Density of states near the Fermi level of TaNb2AlW4 (P4/mmm) as a function of biaxial strain in the (110) plane

Task: find the biaxial strain in the (110) plane at which the density of states near the Fermi level of TaNb2AlW4 (P4/mmm) reaches 0.896 states/eV per atom, within 0.004 states/eV per atom. Calculations with PBE in VASP. Runs are available only at 0, +1.2, +2.4 and +3.6 %.

Run 1, at 0 %: 0.867 states/eV per atom.

Result of the first run is below the target. That run already sat at the limit of the range, so the search can only move one way. +2.4 % gives 0.936 states/eV per atom.

Estimate by straight line: +1.0 %. Next run at +1.2 %: 0.899 states/eV per atom.

The result is close enough to 0.896 states/eV per atom. Search ends.